# Setting the volume per atom of Al6As2PN3 (Cm) by adjusting the strain along [001] under uniaxial stress

The aim is to find the strain along [001] under uniaxial stress giving Al6As2PN3 (Cm) a volume per atom of 15.10 Å³, accurate to 0.01 Å³. Each run is a PET-OMAD-S calculation in UPET 0.3.1. The runs are restricted to -4.5, -3, -1.5 and 0 %. No other settings can be used.

At 0 %, the first value obtained is 15.28 Å³.

The current value is too high. It is known that stretching a crystal usually gives it more volume, so -3 % is the sensible next step. The run at -3 % gives 15.10 Å³.

That is within the tolerance, and the search is complete.